### Finding the right share of N replaced by C for a chosen lattice parameter c in Zr7HfN8 (C2/m)

At which share of N replaced by C does the lattice parameter c of Zr7HfN8 (C2/m) reach 5.7613 Å, give or take 0.0070 Å? Calculations with PBE in SIESTA 5.4.2 can answer that. The choice is limited to the settings that can actually be calculated, namely 0, 37.5, 62.5, 75 and 100 %.

A first calculation at 62.5 % yields 5.7117 Å. Since the result falls short and one run says nothing about the direction, we try 37.5 %, which gives 5.6797 Å. That was the wrong direction, so the next run goes the other way, to 75 %, and gives 5.7325 Å. The linear estimate from the last two runs is about 95 %. The nearest setting to that is 100 %, and the run there gives 5.7648 Å. That is close enough, and the search ends.

All of the runs mentioned so far are collected below, in the order they were done.

| share replaced (%) | c (Å) |
|---|---|
| 62.5 | 5.7117 |
| 37.5 | 5.6797 |
| 75 | 5.7325 |
| 100 | 5.7648 |